We require a crystal, from 8 single layers, whose electron affinity is 4.833 eV (tolerance 0.030 eV). Each candidate is calculated in turn with VASP at the PW91 level. Structural relaxation was carried out separately, with PBEsol, prior to these calculations. The band gap of each candidate is known from earlier calculations and is listed below.

| candidate | band gap (eV) |
|---|---|
| HgGeI4 | 1.0 |
| CdGeI4 | 2.0 |
| Mo3Te2Se4 | 1.4 |
| Al6Se5S | 2.1 |
| ZnGeI4 | 1.6 |
| AlClO | 5.9 |
| MgGeI4 | 2.5 |
| Al4Ga2Se5S | 2.2 |

In single layers, earlier calculations show the electron affinity tending to be smaller when the band gap is larger. Candidates are chosen with this in mind.

Al4Ga2Se5S was calculated first and gives 3.813 eV.

The value falls short of the target. We therefore moved to HgGeI4, whose band gap is smaller at 1.0 eV, and obtained 4.843 eV.

That matches the target of 4.833 eV, so this is the crystal being looked for.